### Screening crystals of space group I4/mmm for a target net spin moment per atom

One candidate at a time, LDA calculations in VASP give the net spin moment per atom of 12 crystals of space group I4/mmm, until one reaches 1.08 μB within 0.06 μB. All structures had been relaxed with r2SCAN before these calculations. Earlier calculations provide the densities of states near the Fermi level below for the candidates.

```
candidate      DOS within 0.2 eV of the Fermi level (states/eV per atom)
Ti3Cu4                                                             0.607
In2CoF4                                                            0.671
Ba2Fe2Se2OF2                                                       0.536
Ba2Fe2Se2Br2O                                                      0.703
ThMn2                                                              1.691
Sr2CrO4                                                            0.392
Fe2NiPt5                                                           1.218
Sc2Zn4FeGe2                                                        0.530
Ba2Fe2H2Se2O                                                       0.534
ThFe2                                                              1.329
FeCo2Pd                                                            1.067
Ba2Fe2Se2Cl2O                                                      0.556
```

Earlier results for crystals of space group I4/mmm show that those with a higher density of states near the Fermi level mostly have a larger net spin moment per atom, which guides the choice.

1. The net spin moment per atom of Sc2Zn4FeGe2, the first candidate, comes out as 0.18 μB.
2. The result is too low. Next is Fe2NiPt5, whose density of states near the Fermi level is higher (1.218 states/eV per atom), giving 1.08 μB.

The result meets the target of 1.08 μB within tolerance, and the search ends with this crystal after two runs.